## Finding the share of Hf replaced by In at which HfSe2 (CdI2 type) reaches a target lattice parameter c

At which share of Hf replaced by In does the lattice parameter c of HfSe2 (CdI2 type) come to 6.135 Å, within 0.005 Å? This is determined with r2SCAN+D3(BJ) in VASP. The accessible settings are limited to 0, 5.56, 11.11 and 25 %.

A first run at 0 % gives 6.199 Å. The first run used an extreme setting and gave a value above the target, so only settings on one side remain. The next is 11.11 %, which gives 6.138 Å. This is within tolerance of the target, and the search ends.